To find the biaxial strain in the (0001) plane at which PrTiO3 (R-3c) had a strain normal to the plane of 2.46 %, within 0.20 %, a series of PET-OMat-S calculations was run in UPET. Only the settings -2, -1, +1 and +2 % were available for the runs.

The first run, at +1 %, gave -1.01 %. Because a crystal that is stretched in a plane usually gets thinner across it, and the value obtained so far was too low, the appropriate next setting was -1 %. It gave 1.20 %. A linear estimate from the last two runs put the target at about -2.1 %, so the next run was made at the nearest available setting, -2 %. It gave 2.50 %. At -2 % the result, 2.50 %, met the target, so no further runs were needed beyond these three runs.